Target minimum optical phonon frequency in crystals of two elements: candidate search

Target: a minimum optical phonon frequency of 1082 cm⁻¹, within 10 cm⁻¹, among 14 crystals of two elements. Candidates are calculated one at a time with PET-OMat-S in UPET. For each candidate, the volume per atom is already available from earlier calculations. Values are listed below.

\begin{tabular}{lrr}
\hline
candidate & structure & volume per atom (Å³) \\
\hline
Ge3C & P-3m1 & 18.0 \\
Cu8Pt & I4/mmm & 12.3 \\
NaAu2 & P6/mmm & 19.7 \\
LiBr & wurtzite & 25.6 \\
OsMo3 & Pm-3n & 15.5 \\
AgRu3 & I4/mmm & 14.6 \\
NiW & Pmma & 13.3 \\
Ge5C3 & P-43m & 14.7 \\
LaGe2 & P6/mmm & 24.4 \\
TiH2 & fluorite & 7.2 \\
MoB4 & Immm & 8.6 \\
Cu3Ir & I4/mmm & 12.6 \\
Hg2Pd & P4/mmm & 23.4 \\
V3As & Pm-3n & 13.2 \\
\hline
\end{tabular}

For crystals of two elements, earlier results indicate that minimum optical phonon frequencies mostly fall as volumes per atom rise. Candidates are chosen accordingly. Cu3Ir is calculated first: 138 cm⁻¹. The value is too low. TiH2, with a smaller volume per atom of 7.2 Å³, comes next and gives 1082 cm⁻¹. This crystal matches the target of 1082 cm⁻¹. The search ends after two runs.